### Selection of crystals that contain carbon by density

To find which of 11 crystals that contain carbon came to a density of 5.569 g/cm³, within 0.300 g/cm³, candidates were calculated singly in VASP 6.6.1 with r2SCAN.

The following table gives the known mean atomic mass of each candidate.

| candidate | structure | mean atomic mass (u) |
|---|---|---|
| GePb2C | P-4m2 | 124.76 |
| Si3CO8 | C2/m | 18.69 |
| TiCrCN | Cm | 31.47 |
| Hf5P4C | I4/m | 102.84 |
| FeCO3 | R-3c | 23.17 |
| TaVCN | Pmm2 | 64.48 |
| NbVC2 | P-6 | 41.97 |
| SnC | rock salt | 65.36 |
| GeSiC2 | Pmm2 | 31.18 |
| Ta2NbMoC2 | P3m1 | 95.80 |
| K2SrC2O6 | R-3m | 25.98 |

Earlier results for crystals that contain carbon showed that those with a higher mean atomic mass mostly had a higher density, and this guided the choice of candidates.

Hf5P4C was calculated first. Its density was 10.137 g/cm³. Since the value exceeded the target, the next candidate was NbVC2, with a lower mean atomic mass of 41.97 u. Its result was 6.380 g/cm³. A straight line through the last two results put the target at a mean atomic mass of about 28.83 u. Of the remaining candidates, GeSiC2 came nearest, at 31.18 u, and it gave 4.449 g/cm³. From the last two results, a straight line gave a mean atomic mass of about 37.44 u for the target. TiCrCN, at 31.47 u, was the nearest remaining crystal and gave 5.552 g/cm³. With this result the crystal sought was found, and no further candidates were calculated.